Search among crystals of space group Imma for a target formation energy

This entry searches 14 crystals of space group Imma for one with a formation energy of −1.81 eV/atom, within 0.08 eV/atom. Candidates are calculated one by one with r2SCAN in the unnamed code.

For every candidate, the mean atomic mass is already known. It is listed below.

```
candidate,mean atomic mass (u)
TiWS4,60
Sn3PbSeS3,92
LuZr2AlO7,45
AlCuW,91
VIr2W,155
VMoN,54
Co2PtO4,54
TaAlCu,90
Ti2CdSi,59
Nb2ZnCdO7,43
ZrPtS4,69
LiBiTeO6,49
Y2Cu2SeSO2,56
InGaZnO4,45
```

Among crystals of space group Imma, those with a higher mean atomic mass mostly have a higher formation energy. The search uses this. The first candidate is ZrPtS4. Its formation energy is −1.04 eV/atom. The result is above the target. InGaZnO4 has a lower mean atomic mass (45 u) and is tried next. It gives −1.85 eV/atom. This crystal meets the target. Done.